A target formation energy among crystals that contain aluminium

This search covers 11 crystals that contain aluminium. The target is a formation energy of −0.587 eV/atom, within 0.100 eV/atom. MACE-MPA-0 calculations in MACE are run for one candidate at a time. Earlier calculations give the volume per atom for every candidate. The following table lists them.

```
candidate            volume per atom (Å³)
AlIn2N3 (P3m1)                       14.2
YAl2N3 (Cmcm)                        11.1
YAlRu3Si (P6_3/mmc)                  16.5
Al2Ga2Sb3P (P-4m2)                   27.4
LaScAl2O6 (P3m1)                     11.3
Sc2AlN3 (P-3m1)                      10.5
AlGa7Sb2P6 (Pm)                      23.0
ZrAlMoN3 (I4mm)                      10.6
AlGa4As5 (Imm2)                      23.6
SrHfAl2O6 (R32)                      10.5
Al2Ga5InN8 (P-42m)                   11.9
```

Among crystals that contain aluminium, a larger volume per atom mostly goes with a higher formation energy. The search uses this rule to choose the next candidate.

1. The first candidate is Al2Ga2Sb3P. Its formation energy comes out as −0.197 eV/atom.
2. The result exceeds the target. So we choose AlGa4As5, whose volume per atom is smaller at 23.6 Å³. Its result is −0.380 eV/atom.
3. Too high, so we move to a smaller volume per atom. The candidate is AlGa7Sb2P6, at 23.0 Å³. The calculation yields −0.329 eV/atom.
4. AlGa7Sb2P6 does not follow the rule of thumb. Its result lies further from the target, so other factors besides volume per atom matter. Since we are above the target, the next candidate should have a smaller volume per atom. We choose YAlRu3Si, whose volume per atom is 16.5 Å³, and get −0.525 eV/atom.

This crystal fulfils the target of −0.587 eV/atom. The search is complete.